Calculations with AM05 in Quantum ESPRESSO were run on one candidate at a time to find which of 9 crystals that contain zirconium had a band gap of 1.343 eV, within 0.100 eV. These calculations started from structures that had already been relaxed with PBE. The table below gives the known mean atomic mass of each candidate.

```
candidate            mean atomic mass (u)
ZrTi3O8 (P1)                        30.23
Zr2NiP (P2_1/m)                     68.03
Zr2Si2GeSnN8 (Pm)                   38.72
ZrHfTi2N4 (R3m)                     52.68
KZr2BiO6 (Pmm2)                     52.65
Zr5CuSb3 (P6_3/mcm)                 98.33
Mg2ZrHfO6 (P4/mmm)                  41.43
YZrCo6B4 (P6/mmm)                   48.08
Sr3ZrRuO7 (I4mm)                    47.26
```

For crystals that contain zirconium, earlier results indicated that band gap mostly fell as mean atomic mass rose, with a higher mean atomic mass giving a smaller band gap. Candidates were chosen accordingly.

The search began with Mg2ZrHfO6, whose band gap came out as 0.766 eV. The value was too low. The search moved to a lower mean atomic mass with ZrTi3O8 (30.23 u), which gave 2.614 eV. A straight line through the last two results put the target at a mean atomic mass of about 37.93 u. Of the remaining candidates, Zr2Si2GeSnN8 came nearest, with 38.72 u, and it gave 1.739 eV. Outcome of the search: no match. Following the results and the rule used to choose candidates, the mean atomic mass of the wanted crystal was expected to lie between 38.72 u and 41.43 u. No untried candidate was in that window. The closest value, 1.739 eV, came from Zr2Si2GeSnN8.